Search over thickness of a hydrogen-capped film with (110) faces for a set minimum direct gap in Ge (diamond)

At what thickness of a hydrogen-capped film with (110) faces does the minimum direct gap of Ge (diamond) reach 1.37 eV, within 0.05 eV? Calculations with rSCAN in GPAW 26.7.0 answer this. All calculations start from structures that had been relaxed with PBEsol. The choice of setting is limited to 4, 6, 8 and 10 Å.

First run: 2.38 eV at 4 Å. The search began at the end of the range. That first value was too high. So the remaining settings all lie on one side. Next comes 6 Å, which gives 1.77 eV. The direction was right, the distance too short. A run at 8 Å gives 1.49 eV. Not far enough yet. The next setting is 10 Å, further in the same direction. It gives 1.34 eV. The search ends here, after four runs. The result is within the tolerance.